We want to find the thickness of a film with (010) faces at which the work function of ZrTiN (Cmmm) comes to 3.75 eV, to within 0.01 eV, using LDA calculations in CP2K. We did not relax the structures with the same method. They had been relaxed with PBE before these calculations. The available settings are 3.8, 7.7, 11.5 and 15.4 Å, and any answer must come from this list.

A first run at 11.5 Å yields 3.59 eV. That is too low, and one run does not tell us which way to go, so we made a second run at 15.4 Å. It gives 3.58 eV. That moved away from the target, so we turned around and ran 7.7 Å, which gives 3.63 eV. We are closer but not there yet, so we continued in the same direction to 3.8 Å. It gives 3.75 eV. The value is within the tolerance, and we stopped the search at this point, after four runs in total.

The runs described so far are summarised below, in the order in which we made them.

| thickness (Å) | work function (eV) |
|---|---|
| 11.5 | 3.59 |
| 15.4 | 3.58 |
| 7.7 | 3.63 |
| 3.8 | 3.75 |